**Matching a target elastic constant C44 within crystals of space group P3m1**

Among 11 crystals of space group P3m1, I searched for one with an elastic constant C44 of 43.75 GPa, to within 1.00 GPa, calculating candidates one by one with SevenNet-l3i5 in SevenNet. I list the volume per atom of each candidate here, as known from earlier calculations.

```
candidate   volume per atom (Å³)
NbMoN                       13.0
ZnCd2HgTe4                  34.9
Si3Sn4C                     25.0
AlInAsP                     25.1
MgZn2SeS2                   22.3
NbCrC                       12.3
K2Pb2CS                     28.2
Zn5CuO6                     12.3
TiAlCo8Mo2                  12.1
CoCuAgIr                    14.0
MgZnCdTe3                   33.5
```

For crystals of space group P3m1, earlier results suggest that the elastic constant C44 is mostly lower when the volume per atom is larger. I pick the next candidate with this in mind.

My first calculation is for NbMoN. The result is 60.45 GPa. That is too high, so I take a crystal with a larger volume per atom: MgZn2SeS2, with 22.3 Å³. It gives 16.32 GPa. Going by a straight line through the last two results, the target lies near a volume per atom of 16.5 Å³. The closest remaining candidate is CoCuAgIr, at 14.0 Å³, which gives 43.18 GPa. So this is the one, found after three runs.